Candidates from a set of 12 crystals of space group R-3m that contain tungsten are calculated one at a time with r2SCAN in GPAW, until one shows a density of states near the Fermi level of 1.08 states/eV per atom within 0.04 states/eV per atom. The following table gives the volume per atom of each candidate as obtained in earlier calculations.

| candidate | volume per atom (Å³) |
|---|---|
| HfW | 18.8 |
| Ta2WB6 | 9.0 |
| NbW | 17.4 |
| NbWSi2 | 16.3 |
| WMoC2 | 10.4 |
| HfWC2 | 11.3 |
| TiW | 16.5 |
| CuW | 14.2 |
| TaWSi2 | 16.3 |
| WMo | 16.2 |
| TiAl3Co3W | 13.5 |
| Nb2WMo2 | 16.6 |

In earlier results for crystals of space group R-3m that contain tungsten, the density of states near the Fermi level is mostly higher where the volume per atom is larger. This guides which candidate we examine next.

We start with WMo, whose density of states near the Fermi level comes out at 0.70 states/eV per atom.

This is too low, so we turn to a crystal with a larger volume per atom: HfW, with 18.8 Å³, gives 1.28 states/eV per atom.

The straight line through the last two results meets the target at a volume per atom of about 17.9 Å³, so NbW, with 17.4 Å³, comes next. It gives 1.07 states/eV per atom.

This crystal meets the requirement, and no further candidates need checking.